**A search of crystals that contain indium for a given band gap**

The task is to find a crystal with a band gap of 0.52 eV, within 0.05 eV, among 9 crystals that contain indium. The band gap of each candidate is computed separately with optB88-vdW in CP2K 2026.2. Before the calculations, each structure was relaxed using PBEsol.

The candidates and their known mean atomic masses:

| candidate | mean atomic mass (u) |
|---|---|
| ScInN2 (P-4m2) | 46.95 |
| In5Ag3Au2Bi2 (Cm) | 142.47 |
| Sc2GaIn2N5 (R3m) | 45.93 |
| Sc3AlInN5 (Imm2) | 34.67 |
| In4CuAg (Cmme) | 105.12 |
| Al5In3Sb4As2P2 (Cm) | 73.64 |
| InAlN2 (Cm) | 42.45 |
| GaIn3N4 (P-43m) | 58.78 |
| In2O3 (R-3c) | 55.53 |

Earlier results for crystals that contain indium show that those with a higher mean atomic mass mostly have a smaller band gap. This guides the choice of the next candidate.

The first candidate is In4CuAg. Its band gap comes out as 0.00 eV.

This is too low, so a crystal with a lower mean atomic mass is tried next: Al5In3Sb4As2P2, whose mean atomic mass is 73.64 u. It gives 0.50 eV.

This crystal is the one sought, and the search ends.